# The volume per atom of GeC (P6_3/mmc) as a function of strain along [0001] under uniaxial stress, and where it meets the target

The aim here is a volume per atom of 15.69 Å³ for GeC (P6_3/mmc), accurate to 0.03 Å³, and the setting to vary is the strain along [0001] under uniaxial stress. All runs use rev-vdW-DF2 in VASP. We should keep in mind that runs can only be made at the following settings: -3.6, -2.4, -1.2 and 0 %.

The first run, at 0 %, gives 16.26 Å³. The value so far is too high. Since stretching a crystal usually gives it more volume, the next setting should lie on the side this indicates, and so we take -2.4 %, which gives 15.87 Å³.

If we draw a straight line through the last two points, it meets the target near -3.5 %. We take -3.6 %, the closest setting we have, and obtain 15.68 Å³. With this the target of 15.69 Å³ is reached within the tolerance, and the search ends after three runs.

For reference, all of these runs are collected here in the order they were carried out.

| strain (%) | volume per atom (Å³) |
|---|---|
| 0 | 16.26 |
| -2.4 | 15.87 |
| -3.6 | 15.68 |